**Finding the biaxial strain in the (001) plane that gives Al2AsP (Cm) a wanted in-plane stress**

Calculations with GFN1-xTB in tblite 0.8.0 are used to determine the biaxial strain in the (001) plane at which the in-plane stress of Al2AsP (Cm) comes to 1.194 GPa, within a tolerance of 0.200 GPa. A run is possible at each of -1.6, -0.8, +0.8 and +1.6 %, and these are the only settings we can use.

The search opens with a run at −1.6 %, and the result is −2.456 GPa. The result up to this point is too low. It is known that more stretching needs more tensile stress, so the setting has to be shifted accordingly, and with −0.8 % the calculation gives −1.194 GPa.

Drawing a straight line through the two latest results, we expect the target near +0.71 %. We therefore run at +0.8 %, the closest setting available, and obtain 1.097 GPa. The result is close enough to the target value of 1.194 GPa to fall within the tolerance, and the search is complete after three runs.